The task: find, among 11 crystals that contain gallium, a crystal whose formation energy comes within 0.04 eV/atom of −1.19 eV/atom. VASP computes one candidate after the other with PBEsol. The following table collects the mean nearest-neighbour distance of each candidate, as known from earlier calculations.

| candidate | structure | mean nearest-neighbour distance (Å) |
|---|---|---|
| AlGaCu | Pmmm | 2.489 |
| Ga6Sb3AsP2 | P3m1 | 2.473 |
| Al4GaBN6 | P3m1 | 1.811 |
| Al2Ga | P-3m1 | 2.850 |
| Ga3BiSbP | P3m1 | 2.521 |
| Al2Ga4As3P3 | C2 | 2.385 |
| AlGaIn2S5O | Cm | 2.267 |
| GdGa | CsCl type | 3.075 |
| GaCuS2 | I-42d | 2.276 |
| Ga3InSb2N6 | P3m1 | 2.050 |
| AlGa2N3 | P3m1 | 1.920 |

Among crystals that contain gallium, a larger mean nearest-neighbour distance mostly goes with a higher formation energy, according to earlier results. The search uses this to pick its next candidate.

We begin with AlGaCu, which gives −0.01 eV/atom. Too high. We turn to Al4GaBN6, whose mean nearest-neighbour distance is smaller at 1.811 Å, and obtain −1.16 eV/atom. The result meets the target of −1.19 eV/atom, so this crystal is the answer.